Using r2SCAN in GPAW 26.7.0, the defect formation energy was calculated for one candidate at a time, to find which of 12 hydrogen interstitials reaches 2.13 eV, within 0.09 eV. The table lists the maximum shift of a host atom of the candidates, as obtained in earlier calculations.

```
candidate	crystal structure	defect	max. shift of a host atom (Å)
MgZn4O5	Cm	H interstitial, cell of 31 atoms	0.364
Si5Ge3	Amm2	H interstitial, cell of 33 atoms	0.472
TiB2	P6/mmm	H interstitial, cell of 25 atoms	0.036
TaNbP2	Cm	H interstitial, cell of 25 atoms	0.037
SrCl2	fluorite	H interstitial, cell of 25 atoms	0.010
Ge5C	P3m1	H interstitial, cell of 25 atoms	0.759
CdAs2	I4_122	H interstitial, cell of 25 atoms	0.555
Li2S	antifluorite	H interstitial, cell of 49 atoms	0.026
BaSr3F8	Pm-3m	H interstitial, cell of 25 atoms	0.015
Ta2O5	Pbam	H interstitial, cell of 29 atoms	0.400
GeO2	P4_2/mnm	H interstitial, cell of 25 atoms	0.223
HfB2	P6/mmm	H interstitial, cell of 25 atoms	0.056
```

The choice is guided by earlier results for hydrogen interstitials. In these, crystals with a larger maximum shift of a host atom mostly have a lower defect formation energy.

The search begins with the H interstitial in TiB2, which gives 1.60 eV.

The result lies below the target. We therefore moved to a smaller maximum shift of a host atom and tried the H interstitial in SrCl2 (0.010 Å), which gives 2.20 eV.

This crystal is the one we were looking for, so the search stops here.